This entry records a search among 11 crystals of space group Pm for a minimum optical phonon frequency of 53 cm⁻¹, within 4 cm⁻¹. I run PBEsol in Quantum ESPRESSO for one candidate at a time. For reference, here is the mean nearest-neighbour distance of every candidate from earlier calculations.

```
candidate   mean nearest-neighbour distance (Å)
ScAl2GaN4                                1.9190
Hf5GeN8                                  1.9975
Al4PN3                                   1.9483
Mg2ZnCdSe4                               2.5121
Al4SbAs2P                                2.4404
Al2Ga2AsP3                               2.3705
Al3InN4                                  1.9146
MgBe3O4                                  1.6676
MgZnO2                                   1.9678
TaSbO5                                   1.9180
ScAlIn2N4                                1.9998
```

The choice is guided by earlier results for crystals of space group Pm, where a larger mean nearest-neighbour distance has mostly come with a lower minimum optical phonon frequency.

The first run, on Al4PN3, gives 152 cm⁻¹. The result is too high. Next is Al4SbAs2P, whose mean nearest-neighbour distance is larger at 2.4404 Å, and it gives 51 cm⁻¹. That matches the target of 53 cm⁻¹, so the search ends here after two runs.